For SrSe (rock salt), where does the band gap hit 4.38 eV, to within 0.01 eV, as we vary the biaxial strain in the (001) plane? We find out with GLLB-SC in GPAW 26.7.0. All crystal structures had been relaxed with PBEsol before these calculations were run. Now, runs can be done at 0, +1, +2 and +3 %, but not at any other setting.

The first run is at 0 %, and it comes out at 4.29 eV. An extreme setting was tried first, and its value is too low. The search therefore moves to the remaining side, starting with +1 %, which yields 4.33 eV. From the last two runs, a straight line suggests about +2.2 %. So +2 % is next, being the nearest we have, and it comes out at 4.38 eV. This lands close enough to 4.38 eV, so we are done after three runs.